### Adjustment of pressure to reach a set volume per atom for Sr2NbRuO6 (P4/mmm)

The aim was to find the pressure at which the volume per atom of Sr2NbRuO6 (P4/mmm) reached 13.072 Å³, within 0.020 Å³. This was determined by calculations with MACE-MPA-0 in MACE. At no setting other than 0, 1.5, 3 and 4.5 GPa was a run possible.

The first run, at 0 GPa, gave 13.185 Å³. 3 GPa was tried next and gave 12.946 Å³. It had been chosen because the value was too high and because pressure lowers the volume per atom. The straight line through the two most recent results crossed the target near 1.4 GPa. At 1.5 GPa, the nearest available setting, the result was 13.062 Å³. This met the tolerance, and the search stopped after three runs.